The task is to identify which of 13 crystals that contain nitrogen has a minimum direct gap within 0.2 eV of 3.9 eV, calculating the minimum direct gap with HSE06@PBE in GPAW 26.7.0 for one candidate at a time. The geometries come from a prior relaxation with LDA.

The mean atomic mass of each candidate, known beforehand, is listed here.

```
candidate         mean atomic mass (u)
KNO3 (Pnma)                       20.2
Si2GeN4 (Pm)                      26.4
HfGe5N8 (I-4)                     46.7
Ge3N4 (P31c)                      39.1
AlGaIn6N8 (P3m1)                  56.1
Zr3N4 (Fd-3m)                     47.1
B2PN (R3m)                        16.7
YAl4GaN6 (P3m1)                   29.2
Ge5SnN8 (R-3m)                    42.4
NaCNO (R3m)                       16.3
Sn3N4 (P6_3/m)                    58.9
Hf5SiN8 (I-4)                     73.8
Ge3N4 (Fd-3m)                     39.1
```

Within crystals that contain nitrogen, earlier results link a higher mean atomic mass to a smaller minimum direct gap in most cases. Candidates are chosen with this in mind. The first candidate is Hf5SiN8, with a minimum direct gap of 2.7 eV. The result falls short of the target. Moving to a lower mean atomic mass, we take Sn3N4 (58.9 u), which gives 1.5 eV. Contrary to the rule of thumb, Sn3N4 lies further from the target than the previous candidate. The mean atomic mass evidently does not decide the outcome alone, and the search goes on. To bring the value up, Si2GeN4 is chosen for its lower mean atomic mass of 26.4 u. It yields 5.5 eV. Above target, so the search moves to HfGe5N8, with a higher mean atomic mass (46.7 u), and obtains 3.0 eV. That is too low, so a crystal with a lower mean atomic mass comes next: Ge3N4 (P31c), with a mean atomic mass of 39.1 u. It gives 4.0 eV. With this result the crystal in question is found, after five runs.